**Finding the pressure that gives MgSnO2 (P4mm) a chosen band gap**

We look for the pressure at which the band gap of MgSnO2 (P4mm) reaches 0.89 eV within 0.05 eV, and answer this with LDA calculations in SIESTA. Calculations are possible at 0, 2, 4 and 8 GPa and at no intermediate or further settings.

At 0 GPa, the first run yields 1.31 eV. A first result above the target at the outermost setting leaves only one direction open. The search therefore turns to 2 GPa and finds 0.99 eV. The result approaches the target but does not reach it. A run further on, at 8 GPa, gives 0.37 eV. The runs at 2 GPa and 8 GPa enclose the target. A run at 4 GPa, between them, yields 0.76 eV. Neither 2 GPa nor 4 GPa gives a result within the tolerance, although the target of 0.89 eV lies between them and no setting exists in between. The nearest result belongs to 2 GPa, with 0.99 eV, and a straight line through both results meets the target at approximately 2.9 GPa.